Which of 8 crystals that contain lead has an effective hole mass of 0.86 mₑ, within 0.05 mₑ? The effective hole mass is calculated with AM05 in SIESTA, one candidate at a time. Before the calculations, each structure was relaxed with PBEsol. Known values of the minimum direct gap, from earlier calculations, for each candidate:

```
candidate           minimum direct gap (eV)
TiSnPb2O6 (P4/mmm)                    1.827
ZrTiPb2O6 (P4/mmm)                    1.656
ZrTiPb2O6 (Fm-3m)                     2.453
HfTiPb2O6 (P4/mmm)                    1.649
ZrTiPb2O6 (R3m)                       2.739
SrSn2PbO6 (I-42m)                     1.830
SrZr2PbO6 (I-42m)                     3.408
BaZr2PbO6 (Amm2)                      3.701
```

Earlier results for crystals that contain lead show that those with a larger minimum direct gap mostly have a larger effective hole mass. This guides the choice. The first candidate is ZrTiPb2O6 (Fm-3m), and its effective hole mass comes out as 0.44 mₑ. Below target, so the search moves to a larger minimum direct gap: ZrTiPb2O6 (R3m) at 2.739 eV gives 0.62 mₑ. With the value too low, SrZr2PbO6 is tried next for its larger minimum direct gap of 3.408 eV. Result: 1.72 mₑ. After three runs, the search ends with no crystal found. The rule behind the search, together with the results obtained, places the wanted minimum direct gap between 2.739 eV and 3.408 eV. None of the remaining untried candidates lies there. Closest: ZrTiPb2O6 (R3m), with 0.62 mₑ.